Which of 14 crystals of space group Pm has a formation energy of −0.2201 eV/atom, within 0.0300 eV/atom? The formation energy is calculated for one candidate at a time, with r2SCAN+D3(BJ) in GPAW. Candidates and their known mean atomic mass:

| candidate | mean atomic mass (u) |
|---|---|
| In4Se3S | 91 |
| Bi2Sb2TeSe2S3 | 104 |
| W3MoTe6S2 | 123 |
| HfTiSn2Se3S5 | 72 |
| W2Mo2TeSe7 | 103 |
| WMo3Te8 | 124 |
| HfWSe2S2 | 97 |
| Ta2W2TeSe7 | 117 |
| W3MoTe2Se2S4 | 99 |
| NbMo3SeS7 | 57 |
| Nb2W2Se3S5 | 79 |
| BiSb3Te6 | 134 |
| Al6Ga2Te3Se5 | 67 |
| TiTeSe2 | 83 |

The search relies on earlier results for crystals of space group Pm. In these, the formation energy is mostly higher where the mean atomic mass is higher. First: Nb2W2Se3S5. Result: −1.0025 eV/atom. Too low. So the next pick has a higher mean atomic mass. BiSb3Te6, with 134 u, gives −0.1568 eV/atom. Linear estimate from the last two results: mean atomic mass of about 130 u. Nearest remaining candidate: WMo3Te8, 124 u. Result: −0.2628 eV/atom. End of search. The mean atomic mass of the wanted crystal should be between 124 u and 134 u. That estimate rests on the results and on the search rule. No untried candidate falls in this range. The closest result came from WMo3Te8: −0.2628 eV/atom. Total: three runs.